To answer at which biaxial strain in the (11-20) plane the volume per atom of KLaBrN (R3m) reaches 25.28 Å³ within 0.05 Å³, runs with PET-OMat-S+D3(BJ) in UPET 0.3.1 are carried out. Within this work, runs are possible at -0.8, 0, +0.8 and +1.6 % and at no other settings.

The first run, at 0 %, gives 24.91 Å³.

It is known that stretching a crystal usually gives it more volume. With the present value too low, the next run therefore uses +1.6 %, which yields 25.43 Å³.

A straight line through the last two runs reaches the target at about +1.14 %. The nearest available setting is +0.8 %, and it gives 25.16 Å³.

Neither of the adjacent settings +0.8 % and +1.6 % meets the tolerance, although the target of 25.28 Å³ lies between their results. The closest result belongs to +0.8 %, with 25.16 Å³. A linear estimate between the two puts the crossing at roughly +1.16 %.

Gathered here, in order of execution, are all the runs discussed in the preceding paragraphs.

```json
[
  {"strain (%)": 0, "volume per atom (Å³)": 24.91},
  {"strain (%)": 1.6, "volume per atom (Å³)": 25.43},
  {"strain (%)": 0.8, "volume per atom (Å³)": 25.16}
]
```